The task is to find the pressure that brings the band gap of SrO (rock salt) to 6.725 eV, within 0.010 eV. Each run is a GLLB-SC calculation in GPAW. These calculations use structures that were relaxed with PBEsol. Only the settings 0, 3, 6, 9 and 12 GPa are open to us.

We begin at 0 GPa. The result is 6.946 eV.

The first run used an extreme setting. Its value is too high. Only settings on one side remain. The next run uses 3 GPa. It gives 6.896 eV.

Draw a straight line through the last two results. It meets the target near 13.3 GPa. We run the nearest setting, 12 GPa, and get 6.654 eV.

By a linear estimate, the target lies at about 9.4 GPa. The nearest setting available is 9 GPa, which yields 6.730 eV.

That result is close enough to the target of 6.725 eV. The search stops here.

For reference, the next table gathers all of these runs in the order in which they were done.

```
pressure (GPa)  band gap (eV)
0                       6.946
3                       6.896
12                      6.654
9                       6.730
```